The task is to find, among 11 crystals that contain silicon, one with a minimum direct gap of 1.2 eV (within 0.2 eV). Candidates are calculated one by one using r2SCAN+rVV10 in VASP. Before the calculations, each structure was relaxed with PBE. The table below gives the mean atomic mass of each candidate, which is known beforehand.

| candidate | structure | mean atomic mass (u) |
|---|---|---|
| Si3Sn | R3 | 50.7 |
| Si5Ge3 | P3m1 | 44.8 |
| CdCu2SiTe4 | I-42m | 97.2 |
| Zn2SiSnO6 | R3 | 37.4 |
| SiGe2 | P3m1 | 57.8 |
| SiGeSn2O8 | Pm | 38.8 |
| Zr5SiN8 | F-43m | 42.6 |
| SiO2 | P3_221 | 20.0 |
| Sc2Si2O7 | C2/m | 23.5 |
| Cd2SiSnN4 | Pc | 53.5 |
| ZrTi2SiO8 | P-1 | 28.6 |

In earlier results for crystals that contain silicon, the minimum direct gap was mostly smaller where the mean atomic mass was higher. This helps decide which candidate to try. The first candidate is CdCu2SiTe4. Its minimum direct gap comes out at 0.6 eV. The last result sits below the target. Next comes SiGe2, with its lower mean atomic mass of 57.8 u, and it gives 0.2 eV. The rule of thumb fails for SiGe2, whose result moved away from the target. The mean atomic mass is clearly not the whole story. Since the result is too low, we turn to Si3Sn, which has a lower mean atomic mass (50.7 u). It gives 0.7 eV. Drawing a straight line through the last two results, the target should lie near a mean atomic mass of 43.6 u. The closest remaining candidate is Zr5SiN8 (42.6 u), which gave 1.3 eV. This is the one. No further candidates are needed.